Reaching a target mean nearest-neighbour distance in ScInN2 (P3m1) by adjusting the biaxial strain in the (0001) plane

Using PBEsol in Quantum ESPRESSO, we look for the biaxial strain in the (0001) plane that brings the mean nearest-neighbour distance of ScInN2 (P3m1) to 2.111 Å, with a tolerance of 0.001 Å. The available settings are limited to -1.5, -0.75, 0, +0.75 and +1.5 %.

Starting at 0 %, the result is 2.107 Å. Our current value is too low, and stretching a crystal usually moves its atoms apart. The search therefore moves to +1.5 %, which gives 2.115 Å. The last two runs, joined by a straight line, put the target at roughly +0.75 %. At +0.75 %, the closest setting to that, the result is 2.111 Å. This lies within the tolerance around the target of 2.111 Å, and the search stops after three runs.

For reference, here are all of these runs again, in the order they were carried out.

| strain (%) | mean nearest-neighbour distance (Å) |
|---|---|
| 0 | 2.107 |
| 1.5 | 2.115 |
| 0.75 | 2.111 |